### Finding a suitable Fermi velocity among crystals of the CsCl type

Which of 11 crystals of the CsCl type has a Fermi velocity of 3.09 ×10⁵ m/s, within 0.20 ×10⁵ m/s? The Fermi velocity was calculated for one candidate at a time with SCAN in GPAW. Before these calculations, all structures were relaxed with PBE. The table below lists the mean atomic mass of each candidate, which is already known.

| candidate | mean atomic mass (u) |
|---|---|
| FeCo | 57.39 |
| NiGe | 65.66 |
| AlCo | 42.96 |
| LuMg | 99.64 |
| FePd | 81.13 |
| LuAg | 141.42 |
| LuAu | 185.97 |
| LaHg | 169.75 |
| TiAl | 37.42 |
| LuHg | 187.78 |
| TiCo | 53.40 |

In earlier results for crystals of the CsCl type, crystals with a higher mean atomic mass have mostly shown a higher Fermi velocity. This observation is used to choose among the candidates.

The search begins with NiGe, which gives 6.74 ×10⁵ m/s.

The value lies above the target. TiAl, whose mean atomic mass is lower at 37.42 u, is therefore calculated next and gives 3.17 ×10⁵ m/s.

This is the crystal that was looked for, and the search concludes after two runs.